### Finding the biaxial strain in the (0001) plane that gives VInP2Br2 (P-6m2) the wanted density

This entry searches for the biaxial strain in the (0001) plane at which the density of VInP2Br2 (P-6m2) is 4.995 g/cm³, allowing 0.008 g/cm³. LDA calculations in SIESTA supply the values. The setup allows runs at -1, -0.5, 0, +0.5 and +1 %, with no settings in between or beyond these.

First run: at 0 %, the value is 4.915 g/cm³. So far the result is too low. It is known that stretching a crystal usually lowers its density. That points to -1 % as the next setting, and it gives 4.998 g/cm³. With this result inside the tolerance, the search is complete after two runs. To reach exactly 4.995 g/cm³, the interpolation between runs suggests about -0.964 %.